Locating a desired value of band gap among crystals that contain sulfur

Which of 12 crystals that contain sulfur comes to a band gap of 1.52 eV, within 0.06 eV, was determined through successive HSE06 calculations in VASP, one candidate per run. The underlying structures are those obtained from an earlier relaxation with PBEsol. Each candidate's mean atomic mass, which is known in advance, appears in the following table.

| candidate | mean atomic mass (u) |
|---|---|
| MgAg2GeS4 (I-42m) | 55.11 |
| LiCrS2 (C2/m) | 30.76 |
| TiSO (P2_13) | 31.98 |
| Cd8Te4SeS3 (P3m1) | 99.05 |
| Sn6TeSe3S4 (P1) | 86.07 |
| ZnCu2GeS4 (I-4) | 49.17 |
| TaCu3SeS3 (R3m) | 68.34 |
| TiCu4S4 (I-42m) | 47.81 |
| GeS (Pnma) | 52.34 |
| HgPbS2 (P-4m2) | 117.98 |
| Cd4Te3S (P-43m) | 108.06 |
| ZnAg2SnS4 (Aem2) | 66.01 |

Earlier results for crystals that contain sulfur show that those with a higher mean atomic mass mostly have a smaller band gap, and this trend guided the choice. The initial candidate, ZnCu2GeS4, has a calculated band gap of 1.91 eV. The value being too high, the search turns to TaCu3SeS3, which has a higher mean atomic mass (68.34 u). Its calculated value is 2.81 eV. The value for TaCu3SeS3 departs from the expected trend, and the mean atomic mass is therefore not all that counts. As the value is above the target, HgPbS2 is chosen next for its higher mean atomic mass of 117.98 u, and it gives 1.20 eV. Drawing a straight line through the last two points suggests a mean atomic mass of roughly 108.11 u, and Cd4Te3S, at 108.06 u, is the closest candidate left. Its value is 1.50 eV. Its result meets the target of 1.52 eV within the tolerance, which identifies it as the crystal sought.